## Finding the biaxial strain in the (001) plane at which MnCdPI (Cm) reaches a target in-plane stress

We search for the biaxial strain in the (001) plane at which the in-plane stress of MnCdPI (Cm) equals 0.327 GPa within 0.090 GPa, using PBEsol in VASP. Runs can only be done at -2, -1, +1 and +2 %. Nothing in between is available.

A first run at -2 % gives a value of -1.194 GPa. We know that more stretching needs more tensile stress. With the value so far too low, the next setting to try is +1 %. It gives 0.345 GPa. That is close enough to the target of 0.327 GPa, so the search stops here after two runs. An exact value of 0.327 GPa would lie at about +0.96 %, by interpolation between runs.